The mean nearest-neighbour distance of crystals of three elements and a search for a target value

This part looks for a crystal among 12 crystals of three elements whose mean nearest-neighbour distance is 1.7789 Å, with a tolerance of 0.0400 Å. Candidates are calculated one after the other with PBE+D3(BJ), using VASP 6.6.1. The mean atomic mass of each candidate is already known and is listed in the table below.

```
candidate	structure	mean atomic mass (u)
Zr3SeS5	P3m1	57.0
As2Te2S	C2/m	87.4
AlB6P7	Fmm2	22.0
ZnSnTe2	R3m	109.8
As4Te3S3	R3m	77.9
ZrVS4	P2/m	45.1
Ga4SnTe7	P-3m1	107.6
SiSnTe	P4/nmm	91.5
NaHS	P2_1/m	18.7
Sc3SbTe6	R3m	102.2
WMo3Se8	P-6m2	92.0
InBi3Te3	R3m	160.7
```

The choice of candidates was guided by a trend seen in earlier results for crystals of three elements: those with a higher mean atomic mass mostly have a larger mean nearest-neighbour distance.

For the first candidate, As4Te3S3, the calculated mean nearest-neighbour distance is 2.6910 Å. Since the result is above the target, a crystal with a lower mean atomic mass is chosen next. This is NaHS, whose mean atomic mass is 18.7 u, and it gives 1.7618 Å. With this value inside the tolerance, this crystal is the one that was looked for.